The aim is to find which of 11 crystals of three elements has a minimum direct gap of 5.830 eV, within 0.200 eV. The minimum direct gap is calculated with r2SCAN in the unnamed code, one candidate at a time. The table lists the known mean atomic mass of every candidate.

```
candidate	structure	mean atomic mass (u)
Hf3SnS8	P2	75.9
HfSnO4	P-42_1m	60.2
NaNbO3	P4mm	32.8
Hf4SeS7	R3m	84.8
Ru4Si3Ge	P2_1	70.1
TaAlO4	Pnc2	45.3
Na4HgAs2	R-3m	63.2
VAg3O4	I-42m	54.8
Zr3HfO8	P-42m	48.3
Zn4SeS3	Pmm2	54.6
CaCO3	R-3c	20.0
```

In crystals of three elements, earlier results link a higher mean atomic mass mostly to a smaller minimum direct gap. This trend guides which candidate comes next.

The first candidate is Hf4SeS7, with a minimum direct gap of 0.826 eV. Too low, so we move to a lower mean atomic mass: NaNbO3, with 32.8 u, gives 3.066 eV. The result is too low. Next is CaCO3, whose mean atomic mass is lower (20.0 u), giving 5.910 eV. This lies within tolerance, so this crystal is the one sought.